Tuning the mean nearest-neighbour distance of In6As5N (P31m) through the biaxial strain in the (0001) plane

Calculations with r2SCAN in VASP 6.6.1 are used to find the biaxial strain in the (0001) plane at which the mean nearest-neighbour distance of In6As5N (P31m) comes to 2.453 Å, within 0.002 Å. The available runs cover -2.4, -1.2, 0, +1.2 and +2.4 % and nothing in between.

The search opens at 0 %, where the result is 2.443 Å. The value so far is too low. Since stretching a crystal usually moves its atoms apart, the next setting to try is +1.2 %, which gives 2.454 Å. With the target reached within the tolerance, no further runs are needed. In total the search took two runs.